The task is to find, among 12 crystals of three elements, one with a maximum atomic spin moment of 2.893 μB within 0.100 μB. Each candidate is calculated in turn with r2SCAN+rVV10 in the unnamed plane-wave code. The crystal structures were relaxed beforehand with another method, PBE.

Known densities of states near the Fermi level of the candidates, from earlier calculations, are listed below.

```
candidate,DOS within 0.2 eV of the Fermi level (states/eV per atom)
FeCoNi (P3m1),0.9
Fe2CoNi (Cm),0.7
VPbS3 (P6_3/mmc),0.7
Fe3Co2Ni (P-3m1),1.1
Be3CuO4 (Amm2),0.3
Mn5Pt2Re (P4/mmm),0.8
Fe4Co3Ni (P4/mmm),0.7
BaVS3 (P6_3/mmc),0.5
Al2CoRh (P4/mmm),0.3
Fe3RuN (C2),0.7
Fe4Co3Pt (P4/mmm),0.7
Ru4SiGe (P-6m2),0.9
```

Among crystals of three elements, a higher density of states near the Fermi level has mostly gone with a larger maximum atomic spin moment in earlier results, so the search uses this as a guide.

The first candidate is Mn5Pt2Re, with a maximum atomic spin moment of 3.777 μB. Since the value is too high, the search moves to a lower density of states near the Fermi level. The choice is Fe2CoNi (0.7 states/eV per atom), which gives 2.934 μB. The search therefore ends here, after two runs, with the crystal that reaches 2.893 μB.